## Finding the share of Ni replaced by Pt at which NiSi (Pnma) reaches a chosen density

Using UPET 0.3.1 with PET-OMat-S, several runs were made to find the share of Ni replaced by Pt at which NiSi (Pnma) has a density of 10.852 g/cm³, allowing a difference of 0.300 g/cm³. It should be kept in mind that runs are possible only at 0, 25, 50, 75 and 100 %.

The search starts at 100 %, where the result is 12.101 g/cm³.

Since the first result was too high and it came from the setting at the very end of the range, the search had to move in the only direction left. This led to 75 %, which gave 10.795 g/cm³.

This result is close enough to the target of 10.852 g/cm³, and the search stops after two runs.